A screen of crystals of space group Cmmm for a desired Fermi velocity

Calculations with PBE in GPAW 26.7.0 are used to search 11 crystals of space group Cmmm for one whose Fermi velocity comes to 2.991 ×10⁵ m/s, allowing a deviation of 0.200 ×10⁵ m/s, with one candidate calculated at a time. The calculations start from crystal structures that had already been relaxed with PBEsol. The table below lists the candidates together with their mean atomic mass, which is already known.

```
candidate	mean atomic mass (u)
MnAu3	161.5
Co2NiPt	92.9
Ni3Pd	70.6
NbW	138.4
VMo3	84.7
HfTiSi2	70.6
CoCu	61.2
WMo	139.9
Co3Pd	70.8
V2GeO	47.6
MnAg3	94.6
```

Earlier results for crystals of space group Cmmm show that those with a higher mean atomic mass mostly have a higher Fermi velocity, and this trend guides the choice of candidates. The first crystal calculated is MnAu3, which gives 5.940 ×10⁵ m/s. With the value too high, the next choice is MnAg3, which has a lower mean atomic mass of 94.6 u and gives 5.325 ×10⁵ m/s. Since this is too high, a crystal with a lower mean atomic mass is taken next: CoCu, with a mean atomic mass of 61.2 u, which gives 3.272 ×10⁵ m/s. A straight line through the last two results puts the target at a mean atomic mass of about 56.6 u. Among the remaining candidates, V2GeO comes nearest, with 47.6 u, and it gives 2.970 ×10⁵ m/s. With this result, the crystal in question is identified as the one that was sought, after four runs in total.